### Search over thickness of a film with (11-20) faces for a chosen density of states near the Fermi level of HfTiNbN3 (P3m1)

Using PBEsol in the unnamed code, I searched for the thickness of a film with (11-20) faces at which HfTiNbN3 (P3m1) has a density of states near the Fermi level of 0.48 states/eV per atom, to within 0.01 states/eV per atom. The available runs cover 4.6, 6.2, 7.7 and 9.3 Å and nothing in between.

I start at 4.6 Å and get 0.60 states/eV per atom. My first run used a setting at one end of the available range, and the value came out too high. That left only the settings on one side. I ran 7.7 Å next, and it gave 0.50 states/eV per atom.

I go further in the same direction, to 9.3 Å, and obtain 0.48 states/eV per atom. This result meets the target within the tolerance, and three runs were enough.